Calculations with G0W0@PBE in ABINIT are used to find out at which biaxial strain in the (0001) plane the minimum direct gap of AlInP2 (P3m1) equals 2.04 eV, within 0.02 eV. A relaxation with PBEsol preceded these calculations and provided the crystal structures. Only the following settings are available for runs: -4.5, -3, -1.5 and 0 %.

Starting at 0 %, we find 2.42 eV. The result at the extreme setting exceeds the target, which leaves settings on a single side. Of these, −3 % is the next to run, and it returns 2.27 eV. We moved in the right direction, but not far enough. The next run, at −4.5 %, gives 2.05 eV. This result is close enough to the target of 2.04 eV, and we stop here after three runs.